**Locating the pressure that yields a desired change in volume per atom for ReMoS4 (P-6m2)**

Using VASP with PBE+D3(BJ), we search for the pressure that brings the change in volume per atom of ReMoS4 (P-6m2) to −2.7 % within 0.1 %. No setting other than 0.5, 1, 1.5 and 2 GPa can be sampled.

A first calculation at 1 GPa returns −1.9 %.

With the result above the target and only one point available, a run at 2 GPa tests the direction. It returns −3.4 %.

Linear estimation from the two latest runs gives about 1.53 GPa. The nearest available setting is 1.5 GPa, which returns −2.7 %.

This value falls inside the tolerance, which concludes the search.